We determine the share of Cl replaced by Br at which the formation energy of CoCl3 (P6_3/mcm) reaches -0.742 eV/atom to within 0.008 eV/atom, using rev-vdW-DF2 calculations performed with VASP 6.6.1. The available runs are restricted to settings of 0, 16.7, 66.7, 83.3 and 100 %.

An initial calculation at 100 % yields -0.617 eV/atom. A result that is too high at the outermost setting leaves only one direction open. The subsequent run therefore used 83.3 %, for which the value was -0.643 eV/atom. A linear estimate based on the last two runs places the target near 20 %. The closest available setting is 16.7 %, which yields -0.748 eV/atom. This falls within the tolerance, and the search is accordingly concluded.

The runs described above are listed below in the order in which they were carried out.

```
share replaced (%)  formation energy (eV/atom)
100                                     -0.617
83.3                                    -0.643
16.7                                    -0.748
```